**Picking a crystal with a set maximum zone-centre phonon frequency without LO shift from crystals of three elements**

The aim is to find, among 10 crystals of three elements, a crystal with a maximum zone-centre phonon frequency without LO shift of 436.5 cm⁻¹ within 20.0 cm⁻¹. Candidates are calculated one after another with MACE-MPA-0+D3(BJ) in MACE 0.3.16. Already available for all candidates is the mean atomic mass, shown in the table.

```
candidate                 mean atomic mass (u)
La2Si2O7 (P2_1/m)                           41
MgZn4O5 (R3m)                               37
In2Se2S (P3m1)                              84
KMgF3 (cubic perovskite)                    24
MoSeS (R3m)                                 69
Cs2RbI3 (I4/mmm)                           122
ZnSnO3 (P2/c)                               46
ScAlO3 (R-3c)                               24
SnSiO4 (I4_1md)                             35
ZnSn3O4 (Pmm2)                              61
```

Earlier results indicate that, for crystals of three elements, the maximum zone-centre phonon frequency without LO shift is mostly lower where the mean atomic mass is higher. The choice of candidates follows this pattern.

We start with ZnSn3O4, which gives 529.5 cm⁻¹.

Since the value is too high, we turn to MoSeS, with a higher mean atomic mass of 69 u. The result is 431.9 cm⁻¹.

With this result, the search has found its crystal after two runs.